Among 17 crystals that contain sodium, one with a mean nearest-neighbour distance of 3.0853 Å, within 0.0500 Å, is to be found. Candidates are calculated one by one with PET-MAD-S 1.6 in UPET.

The following table gives the known mean atomic mass of each candidate.

```
candidate            mean atomic mass (u)
NaLiVBiO6 (R3)                         39
Na2HCl (R-3m)                          21
NaYS2 (R-3m)                           44
NaCu3S2 (C2/m)                         46
Cs2NaAlCl6 (Fm-3m)                     53
Na2O (Pn-3m)                           21
NaGaO2 (P6_3/mmc)                      31
Na3AsS3 (R3c)                          34
NaLuRhSb (P-42m)                      106
Na8InAg3Pb4 (P-6m2)                    91
NaLi3Ga4S8 (P-4)                       36
Na2TaVO6 (R3)                          37
Na4H3F (Pm-3m)                         14
NaTl (P4/mmm)                         114
Na4PBr2N (P3m1)                        37
KNa3Au8 (P3m1)                        140
NaBi (NiAs type)                      116
```

For crystals that contain sodium, earlier results suggest that the mean nearest-neighbour distance tends to be larger when the mean atomic mass is higher. We let this guide the search.

For the first candidate, NaTl, we obtain a mean nearest-neighbour distance of 3.2737 Å.

Too high. We therefore choose Na8InAg3Pb4, whose mean atomic mass is lower (91 u), and find 3.0938 Å.

That matches the target of 3.0853 Å, and the search is complete.